For AlGaO3 (R-3), we search for the biaxial strain in the (0001) plane that brings the band gap to 3.72 eV, within 0.05 eV. Each run uses LDA in SIESTA. The crystal structures come from an earlier relaxation with PBEsol. Only the settings -3, -1.5, 0, +1.5 and +3 % are available for a run, and the search stays within them.

Starting at -1.5 %, we find 4.26 eV. The value is too high, but one run cannot tell us the direction. So we try +1.5 % and obtain 3.73 eV. The search ends here, since the result matches 3.72 eV within the tolerance.